**Finding the biaxial strain in the (0001) plane that gives GaInAsP (P3m1) the wanted density**

This memo describes a search for the biaxial strain in the (0001) plane at which GaInAsP (P3m1) has a density of 4.81 g/cm³, within 0.01 g/cm³. Each run is a calculation with r2SCAN+D3(BJ) in VASP 6.6.1. Only the settings 0, +1, +2 and +3 % can be used for the calculations.

A first run at +2 % gives 4.89 g/cm³.

With the result too high, the choice of the next setting follows from the fact that stretching a crystal usually lowers its density. Running +3 % gives 4.81 g/cm³.

This is within the tolerance, so the search ends here after two runs.